The minimum direct gap of sheets that contain sulfur and the search for a target value

We searched 9 sheets that contain sulfur for one with a minimum direct gap of 1.91 eV, within 0.05 eV. Each candidate was calculated in turn with PBE+D3(BJ) in the unnamed plane-wave code.

For each candidate, the mean nearest-neighbour distance is known from earlier calculations, as shown in the following table.

<table>
<tr><th>candidate</th><th>form</th><th>mean nearest-neighbour distance (Å)</th></tr>
<tr><td>MgAu2SiS4</td><td>single layer</td><td>2.24</td></tr>
<tr><td>TaNbWSe4S2</td><td>single layer</td><td>2.49</td></tr>
<tr><td>PtSnS4</td><td>2 layers</td><td>2.43</td></tr>
<tr><td>PtSeS</td><td>single layer</td><td>2.44</td></tr>
<tr><td>W2TeS3</td><td>2 layers</td><td>2.46</td></tr>
<tr><td>W2MoS6</td><td>single layer</td><td>2.41</td></tr>
<tr><td>In6TeSe2S3</td><td>single layer</td><td>2.62</td></tr>
<tr><td>Zr3HfS8</td><td>single layer</td><td>2.55</td></tr>
<tr><td>Bi2S2O</td><td>2 layers</td><td>2.50</td></tr>
</table>

Earlier results for sheets that contain sulfur show that those with a larger mean nearest-neighbour distance mostly have a smaller minimum direct gap. We used this to guide the choice.

1. Bi2S2O was calculated first. It gives 0.69 eV.
2. The value is too low. The next candidate, MgAu2SiS4, has a smaller mean nearest-neighbour distance of 2.24 Å and gives 1.89 eV.

It is therefore the crystal we were looking for. The search took two runs.